The task is to tune the biaxial strain in the (010) plane for Na2H3CO4F (P2_1/m) until its strain normal to the plane is −0.41 %, give or take 0.10 %. Each run is a PBEsol calculation in Quantum ESPRESSO. The available settings are -2, -1, +1 and +2 %. No other values can be run.

First run: +2 %. Result: −0.87 %. The value so far is too low. Since a crystal that is stretched in a plane usually gets thinner across it, the next setting is +1 %. It gives −0.40 %. That is close enough to −0.41 %. We stop here. Interpolated between runs: −0.41 % at about +1.02 %.